**Pressure as a means of setting the lattice parameter b of BiSb3Te4Se2 (Imm2)**

Using VASP and PBEsol, a series of runs was performed on BiSb3Te4Se2 (Imm2) to locate the pressure at which its lattice parameter b equals 6.2484 Å within 0.0030 Å. Runs can be carried out at 0, 0.5, 1 and 1.5 GPa and at no other settings.

A first calculation at 1.5 GPa gives a value of 6.2102 Å. The result up to this point is too low. Given that pressure usually shortens the lattice parameters, the setting 0.5 GPa is taken next, and it gives 6.2472 Å. This value meets the target within the tolerance, and the search is therefore complete.